The task is to find the biaxial strain in the (100) plane at which NbWN2Cl2 (Cm) has a volume per atom of 15.78 Å³, to within 0.08 Å³. The calculations use PBE+D3(BJ) in VASP 6.6.1. Our choice is restricted to -2.4, -1.2, 0, +1.2 and +2.4 %, because these are the only settings at which a run can be done.

We start at 0 % and obtain 15.07 Å³. The value so far is too low. Since stretching a crystal usually gives it more volume, the next run uses +2.4 %, which gives 15.84 Å³. With this, we are within the tolerance of the target, and no further runs are needed. By interpolation, the setting for exactly 15.78 Å³ is about +2.21 %.